Target: a density of 5.47 g/cm³ for Cd5TeSe2S2 (I-4m2), within 0.01 g/cm³. The setting varied is pressure, and each run is carried out with PBEsol in VASP. The permitted settings are fixed at 0, 0.5, 1 and 2 GPa, and no other values can be requested.

A first calculation at 0 GPa returns 5.42 g/cm³. Because pressure raises the density and the current value is too low, the workflow selects 1 GPa as the next setting. It returns 5.52 g/cm³. A straight line through the last two runs reaches the target at about 0.50 GPa. The nearest available setting is 0.5 GPa, which gives 5.47 g/cm³. With this value inside the tolerance, the workflow finishes.